**Screening crystals of four elements for a target mean nearest-neighbour distance**

Our question: which of 13 crystals of four elements has a mean nearest-neighbour distance of 2.18 Å, within 0.03 Å? We calculate the mean nearest-neighbour distance for one candidate at a time, with PET-OMat-S in UPET.

The table below lists the mean atomic mass of each candidate. These values are already known.

```json
[
  {"candidate": "Si8Ge2SnC (Cm)", "mean atomic mass (u)": 41.72},
  {"candidate": "Sc2Al3InN6 (P31m)", "mean atomic mass (u)": 30.81},
  {"candidate": "ZrTaNb2Si8 (C222)", "mean atomic mass (u)": 56.89},
  {"candidate": "HfSiGe2O8 (Cmm2)", "mean atomic mass (u)": 39.99},
  {"candidate": "ZnIn2Se2S2 (Cmm2)", "mean atomic mass (u)": 73.87},
  {"candidate": "TiNb3Mo2C3 (P3m1)", "mean atomic mass (u)": 61.61},
  {"candidate": "TaNbVN3 (P-6m2)", "mean atomic mass (u)": 61.14},
  {"candidate": "Ba3ZrHf2O9 (P4/mmm)", "mean atomic mass (u)": 66.95},
  {"candidate": "Li2TaAsO6 (R3)", "mean atomic mass (u)": 36.57},
  {"candidate": "HfTiCuAs3 (Pmm2)", "mean atomic mass (u)": 85.78},
  {"candidate": "BaNi2AsP (I4mm)", "mean atomic mass (u)": 72.12},
  {"candidate": "NbAg2BiO6 (R-3)", "mean atomic mass (u)": 61.36},
  {"candidate": "ZrTiV2N4 (Pmm2)", "mean atomic mass (u)": 37.13}
]
```

In earlier results for crystals of four elements, mean atomic mass and mean nearest-neighbour distance mostly rise together. So we pick candidates by their mean atomic mass.

1. Candidate one is HfSiGe2O8, with a result of 1.87 Å.
2. To bring the value up, the next candidate has a higher mean atomic mass: NbAg2BiO6 (61.36 u). The result is 2.10 Å.
3. From a straight line through the last two results, we expect the target near a mean atomic mass of 68.79 u. Among those left, Ba3ZrHf2O9 is nearest, with 66.95 u. There we get 2.28 Å.
4. A linear estimate gives a mean atomic mass of about 63.84 u. We choose TiNb3Mo2C3, whose mean atomic mass of 61.61 u is the closest remaining. The calculation gives 2.16 Å.

This crystal meets the target, 2.18 Å, and we stop after four runs.